We seek the biaxial strain in the (0001) plane at which Ga2In3Sb4As (R3m) has a mean nearest-neighbour distance of 2.6913 Å, to within 0.0010 Å, and determine it with vdW-DF-cx calculations in SIESTA. For this question the available settings are -2.4, -1.6, -0.8 and 0 %, and the answer must be drawn from among them.

Starting at 0 %, we find 2.7165 Å. The value so far is too high. Since stretching a crystal usually moves its atoms apart, the next setting lies on the side that corrects this, and it is -1.6 %. It gives 2.6997 Å. A straight line through the last two points meets the target at about -2.40 %. The nearest available setting, -2.4 %, yields 2.6914 Å. The target of 2.6913 Å is thus met within the tolerance, and the search ends.